A crystal with the target elastic constant C44 among crystals of space group P6_3mc

To find which of 13 crystals of space group P6_3mc has an elastic constant C44 of 21.3 GPa within 1.0 GPa, I calculated the candidates one by one with PET-OMat-S+D3(BJ) in UPET. The table below gives the mean nearest-neighbour distance of every candidate, taken from earlier calculations.

```
candidate  mean nearest-neighbour distance (Å)
In3As2P                                   2.60
GaInS2                                    2.45
Ga2InP3                                   2.39
Al2SeS                                    2.38
TaInC2                                    2.06
HfSiC2                                    1.95
ZnPbTe2                                   2.76
AlSe                                      2.46
GeSeS                                     2.48
NbInC2                                    2.06
SiSnC2                                    1.95
Ga2TeSe                                   2.52
TaGaC2                                    2.03
```

To choose among the candidates, I relied on earlier results for crystals of space group P6_3mc: in these, the elastic constant C44 is mostly lower where the mean nearest-neighbour distance is larger.

Starting with ZnPbTe2, I obtain 5.6 GPa. The value is below the target. Moving to a smaller mean nearest-neighbour distance, I calculated In3As2P, whose mean nearest-neighbour distance is 2.60 Å, and found 22.3 GPa. The search therefore ends here, with this crystal as the one sought.